Task: find which of 12 crystals that contain aluminium has a band gap of 6.1 eV, within 0.2 eV. The band gap is calculated for one candidate at a time with PBEsol in the unnamed plane-wave code. For each candidate, the volume per atom from earlier calculations is as follows.

| candidate | structure | volume per atom (Å³) |
|---|---|---|
| Al2Au | Fm-3m | 18.03 |
| AlP | zinc blende | 20.46 |
| Al2O3 | corundum | 8.56 |
| Al2O3 | P1 | 13.45 |
| ScAl | Cmcm | 19.65 |
| Hf3Al3W2Mo2N10 | P1 | 9.98 |
| Ga3AlN4 | Cm | 11.14 |
| ScAl3N4 | Cm | 11.33 |
| MgAl2H8 | P-3m1 | 12.25 |
| YAl3 | P6_3/mmc | 19.16 |
| Al2GaN3 | Cm | 10.77 |
| TiAl | Cmmm | 15.72 |

Guiding rule, from earlier results for crystals that contain aluminium: the volume per atom and the band gap mostly move in opposite directions, so a larger volume per atom points to a smaller band gap.

The search begins with AlP, for which the result is 1.4 eV.

Below target. The next candidate, Ga3AlN4, has a smaller volume per atom of 11.14 Å³ and returns 2.2 eV.

The value falls short of the target. Next is Hf3Al3W2Mo2N10, which has a smaller volume per atom (9.98 Å³). Result: 0.0 eV.

The result for Hf3Al3W2Mo2N10 moved away from the target, against the rule of thumb. Volume per atom is therefore not the only factor. The search continues. Since the result is below target, Al2O3 (corundum) is chosen for its smaller volume per atom of 8.56 Å³. It gives 6.0 eV.

The search ends here with this crystal. Total: four runs.